Let's find a crystal among 14 crystals that contain aluminium whose formation energy is −0.510 eV/atom, within 0.090 eV/atom. We run VASP with r2SCAN on one candidate at a time. We start from what earlier calculations tell us about the volume per atom of each candidate:

| candidate | volume per atom (Å³) |
|---|---|
| Ti2AlW2C3 (P3m1) | 11.9 |
| VAlO4 (Cmcm) | 10.8 |
| AlIn3SbAsP2 (Cm) | 27.1 |
| Al3GaRu2 (C2) | 13.8 |
| Al5BN6 (P3m1) | 9.7 |
| AlGa2BN4 (Pm) | 9.7 |
| Y3Al4N7 (C2/m) | 11.4 |
| AlInP2 (P3m1) | 23.0 |
| KHf2AlO6 (P4/mmm) | 13.1 |
| TiTaVAl5 (P4/mmm) | 15.5 |
| LiHfAlPd (F-43m) | 15.5 |
| Zn2Al3InO8 (R-3m) | 10.2 |
| Al2B4PN5 (P3m1) | 8.6 |
| AlGaSbAs (P3m1) | 25.8 |

Earlier results give a useful rule for crystals that contain aluminium: where the volume per atom is larger, the formation energy is mostly higher as well. We let this guide the choice. First up is AlGa2BN4, with a formation energy of −0.895 eV/atom. As the result falls short of the target, Ti2AlW2C3, with a larger volume per atom of 11.9 Å³, is calculated next and gives −0.501 eV/atom. This result is close enough to −0.510 eV/atom, which makes it the crystal we were after.